The 11 crystals of two elements are searched for an elastic constant C44 of 173.9 GPa, within 6.0 GPa, by calculating one candidate at a time with HSE06 in the unnamed code.

The volume per atom of each candidate is known from earlier calculations:

```
candidate     structure  volume per atom (Å³)
AlCu2            I4/mmm                  12.7
Mo3Ge             Pm-3n                  14.8
VAu3         Cu3Au type                  17.5
Cu3N          ReO3 type                  13.9
AuSn          NiAs type                  23.0
WGe2             I4/mmm                  14.9
AuPb          NiAs type                  25.4
Al5Mo               R32                  15.2
VRh3         Cu3Au type                  13.2
Mn2Al            I4/mmm                  11.2
In2Rh      antifluorite                  21.0
```

Earlier results for crystals of two elements show that a larger volume per atom mostly goes with a lower elastic constant C44. This guides the choice among the candidates.

For In2Rh, the first candidate, the elastic constant C44 is 31.6 GPa. Too low, hence a smaller volume per atom. AlCu2, at 12.7 Å³, gives 97.5 GPa. The result is too low, so Mn2Al follows, with a smaller volume per atom of 11.2 Å³. It yields 177.5 GPa. This crystal meets the target 173.9 GPa within the tolerance and ends the search after three runs.